Adjusting the share of S replaced by Cl to reach a target maximum gap near the Fermi level in WMoS4 (P-6m2)

At which share of S replaced by Cl does the maximum gap near the Fermi level of WMoS4 (P-6m2) reach 0.520 eV, within 0.030 eV? To answer this I ran calculations with rev-vdW-DF2 in VASP. Runs are possible only at the following settings: 0, 2.78, 6.25 and 25 %.

I began at 25 %, which gave 0.204 eV. 2.78 % was tried next, because the first run, made at the end of the range of settings, gave a value that was too low and left candidates on one side only. It gave 0.740 eV.

A linear estimate from the last two runs places the target at about 11.9 %. I ran the nearest available setting, 6.25 %, and obtained 0.536 eV. With this result the target is met within the tolerance, after three runs.